Adjusting pressure to reach a specified effective hole mass in CaCO3 (R-3c)

Target: an effective hole mass of 2.244 mₑ (tolerance 0.010 mₑ) for CaCO3 (R-3c), to be reached by adjusting the pressure. Method PBEsol, code VASP 6.6.1. The available settings are 0, 5, 10 and 20 GPa, and runs at any other setting are not possible.

Run 1, at 0 GPa: 2.452 mₑ. Too high at the extreme setting, so the next run moves inward. At 5 GPa the result is 2.329 mₑ. A straight line through the last two runs reaches the target at about 8.5 GPa. The nearest available setting is 10 GPa, which gives 2.241 mₑ. That meets the target of 2.244 mₑ. Search complete.

For reference, the runs described so far, in the order they were made:

| pressure (GPa) | hole mass (mₑ) |
|---|---|
| 0 | 2.452 |
| 5 | 2.329 |
| 10 | 2.241 |